### Finding the biaxial strain in the (110) plane that gives AlAs (zinc blende) a chosen mean nearest-neighbour distance

Our target is a mean nearest-neighbour distance of 2.4472 Å for AlAs (zinc blende), with a tolerance of 0.0010 Å. The setting we vary is the biaxial strain in the (110) plane, and each run uses PBEsol in Quantum ESPRESSO. The workflow can run calculations only at -0.75, 0, +0.75 and +1.5 %.

The first run, at 0 %, gives 2.4593 Å.

So far the result is too high, and stretching a crystal usually moves its atoms apart. The search therefore moves to -0.75 %, on the side that corrects this, and obtains 2.4472 Å.

With that, the target is reached within the tolerance and the workflow stops.